The task is to find, among 10 crystals of space group Cm that contain nitrogen, a crystal whose bulk modulus is 261.16 GPa to within 7.00 GPa. Candidates are computed one by one with SevenNet-l3i5 in SevenNet 0.13.0. From earlier calculations, the candidates have these values of formation energy:

| candidate | formation energy (eV/atom) |
|---|---|
| AlGa5PN5 | −0.46 |
| Ga6PN5 | −0.32 |
| Al3In5P4N4 | −0.22 |
| ZrHf6TiN8 | −1.73 |
| Hf2SiGe3N8 | −0.57 |
| Sc2AlGaIn2N6 | −0.82 |
| Al2In4Sb3N3 | 0.00 |
| La4B2N3O2 | −1.85 |
| TiTa2CN2 | −0.90 |
| Zr2HfTiN4 | −1.65 |

The choice is guided by what earlier results show for crystals of space group Cm that contain nitrogen, namely that a higher formation energy mostly comes with a lower bulk modulus. We start with Ga6PN5, whose bulk modulus comes out as 136.94 GPa. The result lies below the target. We therefore move to ZrHf6TiN8, with a lower formation energy of −1.73 eV/atom, and obtain 274.13 GPa. From a straight line through the last two results, the target should lie at a formation energy of about −1.60 eV/atom. Among the remaining crystals, Zr2HfTiN4 is closest with −1.65 eV/atom. Its result is 257.43 GPa. This is the crystal we were looking for, and the search ends here.